# Finding the strain along [11-20] under uniaxial stress that gives AlAs (wurtzite) a set volume per atom

Goal: a volume per atom of 21.47 Å³ ± 0.02 Å³ for AlAs (wurtzite), by varying the strain along [11-20] under uniaxial stress. Calculations: GFN1-xTB, tblite 0.8.0. Runs are possible only at -3.6, -2.4, -1.2 and 0 %.

At 0 %: 21.69 Å³.

Stretching a crystal usually gives it more volume. With the value too high, the search moves to -2.4 %, which gives 21.46 Å³. This is within the tolerance of the target, so the search ends.